The search covers 10 crystals of space group R-3c, with the goal of a band gap of 5.8 eV to within 0.2 eV. Candidates are calculated one by one with LAK as implemented in VASP. The crystal structures were relaxed beforehand with a different method, PBEsol. For all candidates, the mean atomic mass is available in advance, as shown below.

| candidate | mean atomic mass (u) |
|---|---|
| Cs6Cl4O | 86.84 |
| MgCO3 | 16.86 |
| CaCO3 | 20.02 |
| NaNO3 | 17.00 |
| Pd2RuBi3 | 156.81 |
| Ti2O3 | 28.75 |
| Pd2PtBi3 | 172.48 |
| Au2I3 | 154.93 |
| CoCO3 | 23.79 |
| ScBSe3 | 58.54 |

In earlier results for crystals of space group R-3c, those with a higher mean atomic mass mostly had a smaller band gap. The search relies on this trend when choosing candidates.

Starting with NaNO3, the search obtains a band gap of 3.6 eV. Because the last result is too low, the search moves to a crystal with a lower mean atomic mass, namely MgCO3 (16.86 u). The result is 5.9 eV. This crystal meets the target of 5.8 eV within the tolerance, and the search ends after two runs.